Tuning the volume per atom of ZnCd2Te2Se (Imm2) by biaxial strain in the (100) plane

The task is to find the biaxial strain in the (100) plane at which ZnCd2Te2Se (Imm2) has a volume per atom of 30.3 Å³, to within 0.1 Å³. The calculations use Stillinger-Weber in LAMMPS 22 Jul 2025. Only the settings 0, +1, +2 and +3 % are available for runs.

At 0 %, the first calculation yields 29.9 Å³. The value so far is too low. Since stretching a crystal usually gives it more volume, the next run uses +2 %. It gives 30.5 Å³. The last two runs define a line that meets the target near +1.3 %. Running at +1 %, the nearest setting, gives 30.2 Å³. The deviation from the target of 30.3 Å³ is within the tolerance, so no further runs are needed.